Calculations with PET-MAD-S 1.6+D3(BJ) in UPET serve to find the biaxial strain in the (001) plane that brings the mean nearest-neighbour distance of K2TaNbO6 (P4mm) to 2.115 Å, to within 0.003 Å. Calculations are available only at -1.6, -0.8, 0, +0.8 and +1.6 %, so the answer must be chosen from these settings.

The search begins at +1.6 % with a value of 2.130 Å. Because stretching a crystal usually moves its atoms apart, a value that is too high calls for a move to 0 %. That setting gives 2.102 Å. A linear estimate from the last two results puts the target at about +0.74 %, so the run is made at +0.8 %, the closest setting available, and gives 2.115 Å. With this result inside the tolerance, the search stops.